## On the choice of biaxial strain in the (010) plane that gives ZrMo3S8 (Pmm2) a desired strain normal to the plane

This section follows a search for the biaxial strain in the (010) plane that gives ZrMo3S8 (Pmm2) a strain normal to the plane of 0.83 %, within 0.09 %, the strain normal to the plane being calculated with PBE+D3(BJ) in GPAW. The search is confined to the settings -2.4, -1.2, +1.2 and +2.4 %, since these are the only ones at which a run can be made.

The first run, at -1.2 %, gives 0.42 %.

It is known that a crystal that is stretched in a plane usually gets thinner across it. With the current value too low, this fixes the side on which the search must continue, and the run with -2.4 % returned 0.88 %.

This meets the target 0.83 % within the tolerance, which concludes the search after two runs.